### Screening of crystals that contain carbon for a target shear modulus

Among 10 crystals that contain carbon, a crystal with a shear modulus of 116.09 GPa within 3.00 GPa is sought. The shear modulus is calculated for one candidate at a time, with PET-MAD-S 1.6 in UPET 0.3.1.

For each candidate, the formation energy has been obtained in earlier calculations. The values are as follows.

```
candidate	structure	formation energy (eV/atom)
Zr3Hf4C3N4	I4mm	-1.63
Ge2Pb9C	P3m1	0.53
TaAlC2	R-3m	-0.27
HfTa2NbC4	Cm	-0.84
Zr5HfC3N3	Cm	-1.43
Ge2SnC3	Imm2	0.51
HfSi4C5	I-4	-0.25
WCS	C2/m	0.23
Ge5C3	Pmm2	0.51
Zr2Ti2CN3	R-3m	-1.73
```

For crystals that contain carbon, earlier results indicate that the shear modulus is mostly lower where the formation energy is higher. Candidates are chosen accordingly.

For Zr5HfC3N3, the first candidate, a shear modulus of 139.16 GPa is obtained.

As the last value lies above the target, HfTa2NbC4, with a higher formation energy of -0.84 eV/atom, follows. It yields 157.67 GPa.

Contrary to the rule of thumb, the value for HfTa2NbC4 lies further from the target. The formation energy is therefore not the only factor, and the search goes on. A higher formation energy is sought because the last value is too high. The candidate HfSi4C5 (-0.25 eV/atom) is taken and gives 117.55 GPa.

This result is close enough to 116.09 GPa, and the crystal is taken as the one sought. In total, three runs were made.